We determine, with PET-OMAD-S in UPET, the share of Pt replaced by Rh at which Pt (fcc) attains a heat capacity at 300 K of 24.29 J/(K·mol of atoms) to within 0.05 J/(K·mol of atoms). The accessible settings are restricted to 0, 25, 50, 75 and 100 %.

The first run, at 0 %, gives 24.75 J/(K·mol of atoms). An end setting was tried first, and its result exceeded the target. Settings on one side are left, so 50 % is run next, yielding 24.29 J/(K·mol of atoms). This meets the target of 24.29 J/(K·mol of atoms) within tolerance, ending the search after two runs.